The question is which of the 13 crystals of space group Cm reaches a mean nearest-neighbour distance of 2.4576 Å within 0.0300 Å. Each candidate gets its own calculation with MACE-MPA-0 in MACE.

The mean atomic mass of each candidate is already known:

```
candidate    mean atomic mass (u)
FePtB                          87
Mg2ZnSi3N6                     24
CaZrO3                         36
Al5NiCu2Ag2                    54
Y3AlGaN5                       43
YAlGaN3                        38
GaIn2As3                       87
TaNbO5                         51
Ga2Cd3SnO8                     52
Mg5PbSe4S2                     59
Al5NiCu4                       45
YInB2N4                        35
ScAlGaIn3N6                    48
```

Earlier results on crystals of space group Cm give a trend. Where the mean atomic mass is higher, the mean nearest-neighbour distance is mostly larger. The choice of candidate follows it.

The search starts with YAlGaN3, whose mean nearest-neighbour distance is 1.9789 Å. The result is below the target, so a crystal with a higher mean atomic mass comes next. This is Mg5PbSe4S2, with 59 u. Its result is 2.5682 Å. Joining the last two results with a straight line gives a target mean atomic mass of about 55 u. Next is Al5NiCu2Ag2, the closest left at 54 u. It gives 2.4844 Å. This crystal meets the target of 2.4576 Å. The search stops here.